The target is a minimum direct gap of 3.04 eV, within 0.09 eV, among 14 crystals that contain gallium. Calculations with HSE03 in the unnamed code were done for one candidate at a time. Before these calculations, the structures were relaxed using a different method, PBEsol.

For each candidate, the known mean atomic mass is shown in the table below.

```json
[
  {"candidate": "AlGa2As3", "structure": "P3m1", "mean atomic mass (u)": 65.20},
  {"candidate": "Na2GaCoO4", "structure": "C2/m", "mean atomic mass (u)": 29.83},
  {"candidate": "GaN", "structure": "wurtzite", "mean atomic mass (u)": 41.87},
  {"candidate": "GaP", "structure": "zinc blende", "mean atomic mass (u)": 50.35},
  {"candidate": "Sc4GaN5", "structure": "C2/m", "mean atomic mass (u)": 31.96},
  {"candidate": "Y4AlGaAs6", "structure": "P3m1", "mean atomic mass (u)": 75.16},
  {"candidate": "Sc3GaN4", "structure": "C2/m", "mean atomic mass (u)": 32.58},
  {"candidate": "Sc3AlGaN5", "structure": "Cm", "mean atomic mass (u)": 30.16},
  {"candidate": "Ga2AsP", "structure": "R3m", "mean atomic mass (u)": 61.34},
  {"candidate": "AlGa4P5", "structure": "R3m", "mean atomic mass (u)": 46.07},
  {"candidate": "ScAlGaN3", "structure": "P3m1", "mean atomic mass (u)": 30.61},
  {"candidate": "AlGa4N5", "structure": "R3m", "mean atomic mass (u)": 37.59},
  {"candidate": "GaP", "structure": "wurtzite", "mean atomic mass (u)": 50.35},
  {"candidate": "Al4GaIn7N12", "structure": "P3m1", "mean atomic mass (u)": 47.89}
]
```

Among crystals that contain gallium, previous results show that the minimum direct gap is mostly smaller where the mean atomic mass is higher, so the choice was guided by the mean atomic mass.

The calculation for Ga2AsP, the first candidate, gives 1.73 eV. The value is below the target, so the next candidate has a lower mean atomic mass. This is AlGa4N5 (37.59 u), which gives 3.11 eV. Since this is within the tolerance, the search ended here with the crystal that was being looked for, having needed two runs.